### Finding the pressure that gives CaS (rock salt) a chosen density

The question is at which pressure the density of CaS (rock salt) reaches 2.70 g/cm³, within 0.01 g/cm³. Calculations with PET-MAD-S 1.6 in UPET are used to answer it. The accessible settings are limited to 0, 1.5, 3 and 6 GPa.

A first run at 6 GPa gives 2.81 g/cm³. Because pressure raises the density, the search can respond to a value that is too high in a definite way. It continues with 3 GPa. That run gives 2.70 g/cm³. This meets the target of 2.70 g/cm³ within the tolerance. Two runs were needed in total.